## Finding the biaxial strain in the (001) plane at which Ge2CSO (Cc) attains a target volume per atom

To find the biaxial strain in the (001) plane that gives Ge2CSO (Cc) a volume per atom of 17.343 Å³ within 0.040 Å³, I ran a series of MACE-MPA-0 calculations with MACE. Only a fixed set of settings could be run, namely -1.5, -0.75, 0, +0.75 and +1.5 %.

At 0 %, the first calculation yielded 17.766 Å³. It is known that stretching a crystal usually gives it more volume. Because the current value was too high, this pointed to -1.5 % as the next setting, and the run there gave 17.323 Å³.

This falls within the tolerance, and the search was complete. An interpolation between the runs places the exact value of 17.343 Å³ at about -1.432 %.